The aim was to find the biaxial strain in the (0001) plane at which the strain normal to the plane of ZnGeO3 (R-3) reached -0.710 %, within 0.100 %. Calculations with rigid-ion Morse in LAMMPS 22 Jul 2025 were used to answer this. Only the settings -2.4, -1.2, +1.2 and +2.4 % were available for the runs.

At +2.4 %, the first run gave -1.267 %. The current value was too low, and a crystal that is stretched in a plane usually gets thinner across it. Accordingly, -1.2 % was chosen as the next setting. Its run gave 0.687 %. A straight line through the last two runs reached the target at about +1.4 %. The nearest setting available was +1.2 %, which gave -0.651 %. The tolerance was met at this point, and the search ended.